At which biaxial strain in the (001) plane does the band gap of Si5GeN8 (Pm) reach 4.07 eV, within 0.01 eV? Calculations with PBE+D3(BJ) in SIESTA are used to answer this. For the structures themselves, a prior relaxation with PBEsol was used. Calculations are available at -1.5, 0, +1.5 and +3 % and at no other settings.

The first run, at +1.5 %, gives 3.75 eV. This is too low. Since a single run does not show in which direction to move, a second run is made at 0 %. It gives 4.04 eV.

Moving the same way as before, but further, the next run at -1.5 % gives 4.09 eV. Both -1.5 % and 0 %, adjacent in the list of settings, give results on opposite sides of the target of 4.07 eV, and neither is close enough. The nearer is -1.5 %, with 4.09 eV. Interpolating linearly between them gives about -0.9 %.